The task is to find, among 9 crystals of space group F222, one whose density equals 7.420 g/cm³ to within 0.200 g/cm³. Candidates are calculated one after another with PBE, using the unnamed code.

The table below gives the known mean atomic mass of every candidate.

| candidate | mean atomic mass (u) |
|---|---|
| MoH6 | 14.6 |
| ZrTiSi4 | 41.9 |
| Ca2H5 | 12.2 |
| Nb2SiO2 | 49.2 |
| TiTaSi4 | 56.9 |
| Au2TeS3 | 103.0 |
| Zr5Cl | 81.9 |
| TiMoGe4 | 72.4 |
| Zn5BiO | 78.8 |

In crystals of space group F222, as earlier calculations show, a higher mean atomic mass mostly coincides with a higher density. The search takes this tendency as its guide. The first candidate is Ca2H5, whose density comes out as 1.518 g/cm³. Too low, then. Moving to a higher mean atomic mass leads to Au2TeS3 (103.0 u), for which the calculation returns 7.502 g/cm³. That matches the target of 7.420 g/cm³, so this crystal is the one being looked for.